The task is to pick, from 12 crystals that contain oxygen, a crystal with an effective hole mass of 0.93 mₑ within 0.10 mₑ. We calculate the effective hole mass with PBEsol in VASP 6.6.1, one candidate at a time. The following table gives the minimum direct gap of the candidates, as found in earlier calculations.

```
candidate    structure  minimum direct gap (eV)
WSnO5               C2                     2.44
Ba2MgGe2O7     P-42_1m                     3.73
Ti2Pb3O7        I4/mmm                     1.77
SrCaZrSnO6      P4/mmm                     2.39
Ba2ScTaO6         Pmm2                     1.25
Ca3NbAlO7         I4mm                     1.05
Li5AsO           F-43m                     0.48
MgZnSn2O4           Pm                     1.61
ZrHf2Ge2O10        R3m                     2.06
Hf2SnPb3O9        P3m1                     2.97
FeBO3             R-3c                     0.62
Zr2SiGeO8           P3                     4.72
```

Earlier results for crystals that contain oxygen show that those with a larger minimum direct gap mostly have a larger effective hole mass. This guides the choice of the next candidate.

A first calculation for Li5AsO yields an effective hole mass of 0.22 mₑ.

The value lies below the target, so the next candidate should have a larger minimum direct gap. We choose Ca3NbAlO7 (1.05 eV) and obtain 1.29 mₑ.

From a linear estimate based on the last two candidates, a minimum direct gap of about 0.86 eV should meet the target. The nearest remaining crystal is FeBO3, with 0.62 eV, and its result is 0.86 mₑ.

This crystal is the one we were looking for, found after three runs.